Finding a crystal with a chosen effective electron mass among crystals that contain tin

The question is which of 14 crystals that contain tin reaches an effective electron mass of 0.22 mₑ, to within 0.03 mₑ. Each candidate is calculated in turn using HSE06 in the unnamed code.

Values of band gap from earlier calculations are collected for all candidates in the following table.

| candidate | structure | band gap (eV) |
|---|---|---|
| Zn2Sn2Sb3P | C2 | 0.58 |
| Si6GeSn5N16 | P1 | 3.19 |
| Si3GeSn2N8 | Cc | 3.50 |
| Si2GeSn3N8 | Cm | 2.47 |
| Li6SiSn2F18 | P3 | 8.21 |
| Si3Sn3N8 | Cc | 2.91 |
| Li6Si2SnF18 | P3 | 8.67 |
| SiGe2Sn3N8 | Cm | 2.06 |
| Si3Ge2SnN8 | Cc | 4.33 |
| Si3Sn3N8 | Imm2 | 2.87 |
| BaSnO3 | cubic perovskite | 2.61 |
| Zn2Sn2SbP3 | C2 | 1.06 |
| ZrSnPb2O6 | Pmm2 | 3.86 |
| SrSnO3 | Pnma | 3.60 |

Earlier results for crystals that contain tin show that those with a larger band gap mostly have a larger effective electron mass. This was used to guide the choice of the next candidate.

1. The first candidate is Si3GeSn2N8, and its effective electron mass comes out as 0.39 mₑ.
2. Since the value is too high, the next candidate is Si2GeSn3N8, with a smaller band gap of 2.47 eV. Its result is 0.28 mₑ.
3. The last two results give a linear estimate of about 1.91 eV for the band gap. Among the candidates left, SiGe2Sn3N8 is closest with 2.06 eV, and its result is 0.20 mₑ.

This is within the tolerance, and the search ended after three runs with this crystal.